The question was which of 14 films that contain gallium would reach an ionisation energy of 5.7 eV, to within 0.1 eV. To answer it, the ionisation energy was calculated for one candidate after another with PBEsol, using GPAW. Before these calculations, all structures had been relaxed with PBE. Before the search, the band gap of each candidate was collected from earlier calculations:

```
candidate         crystal structure                     film  band gap (eV)
Al4GaAs5(100)                  Imm2                    8.1 Å          1.142
GaIn2N3(100)                 Cmc2_1                    5.2 Å          0.211
AlGaO3(100)                    C2/m                    5.9 Å          2.938
Al6Ga4As5P5(100)                  –    8 Å, P at the surface          1.200
GaInSb2(11-20)                 P3m1                    6.8 Å          0.554
AlGa3AsP3(010)                   Cm                    5.9 Å          0.445
Al5Ga2N7(11-20)                   –  11 Å, Ga at the surface          2.594
Al4GaP5(100)                    I-4                   13.1 Å          0.852
GaIn2As3(100)                  Imm2                    8.5 Å          0.927
GaIn2Sb2As(010)                  Cm                    6.7 Å          0.370
AlGa2As2P(010)                 Imm2                    8.0 Å          1.063
Ga2PN(11-20)                    R3m                    3.6 Å          2.271
GaBSb2(11-20)                   R3m                    8.1 Å          0.372
AlGaPN(11-20)                   R3m                    5.3 Å          0.620
```

The choice was guided by earlier results for films that contain gallium, in which a larger band gap was mostly found together with a higher ionisation energy. The first calculation was for Al5Ga2N7(11-20), and the result was 6.1 eV. Because the result was too high, the search turned to a smaller band gap. Ga2PN(11-20), with a band gap of 2.271 eV, gave 5.7 eV. Since this was close enough to 5.7 eV, this crystal was the one looked for and the search ended after two runs.